We look for the thickness of a film with (001) faces that brings the mean nearest-neighbour distance of Pt2Mo (Immm) to 2.6815 Å (tolerance 0.0050 Å), calculating with EAM in LAMMPS. Keep in mind that runs are restricted to 4.1, 8.3, 12.4 and 16.5 Å.

The search begins at 16.5 Å, with a result of 2.6988 Å. We started at the end of the range, and the result came out too high. That leaves settings on one side only. Next is 8.3 Å, which gives 2.6668 Å.

The target is crossed somewhere between 8.3 Å and 16.5 Å, so we try 12.4 Å. The result is 2.6836 Å. That is within the tolerance, so the search stops here.